Problem: at which strain along [1-100] under uniaxial stress does the uniaxial stress of TaCo6Ge6 (P6/mmm) reach 4.6 GPa, within 0.5 GPa? Calculations with MACE-MPA-0 in MACE 0.3.16 answer this. Only the following settings are available: -2, -1, +1 and +2 %.

Run one is made at +1 % and gives 2.2 GPa.

Here the value is too low. It is known that more stretching needs more tensile stress, so +2 % is chosen next. The run gives 4.3 GPa. That result is close enough to the target of 4.6 GPa, and the search stops after two runs.